# Which biaxial strain in the (0001) plane gives Mn6PtIr (P-6m2) the wanted volume per atom

The target is a volume per atom of 11.960 Å³ for Mn6PtIr (P-6m2), with a tolerance of 0.010 Å³. The setting varied is biaxial strain in the (0001) plane. Each run is a PET-OMat-S calculation in UPET. The choice of setting is limited to 0, +0.5, +1 and +1.5 %.

Starting at 0 % gives a value of 11.736 Å³.

A value that is too low calls for a change of setting. It is known that stretching a crystal usually gives it more volume. This points to +1 %. With +1 %, the value is 11.888 Å³.

By a straight line through the last two results, the target lies at about +1.47 %. +1.5 % is the nearest setting that can be used. It gives 11.959 Å³.

That is within the allowed distance from 11.960 Å³. The search is complete.

The complete set of runs is tabulated here in sequence.

\begin{tabular}{lr}
\hline
strain (\%) & volume per atom (Å³) \\
\hline
0 & 11.736 \\
1 & 11.888 \\
1.5 & 11.959 \\
\hline
\end{tabular}